Finding the biaxial strain in the (0001) plane that gives MoSiC2 (P3m1) its desired Fermi velocity

The aim here is to find the biaxial strain in the (0001) plane at which MoSiC2 (P3m1) attains a Fermi velocity of 3.406 ×10⁵ m/s, to within 0.020 ×10⁵ m/s. The answer comes from calculations with PBE, run in CP2K. Calculations are available only at the following settings: 0, +0.8, +1.6 and +2.4 %.

A first calculation at +2.4 % yields 3.288 ×10⁵ m/s.

Since the first run already used an extreme setting and its result came out too low, there was no choice about the direction of the next step. That step was +1.6 %, with a result of 3.402 ×10⁵ m/s. With this result inside the tolerance, the search is complete after two runs.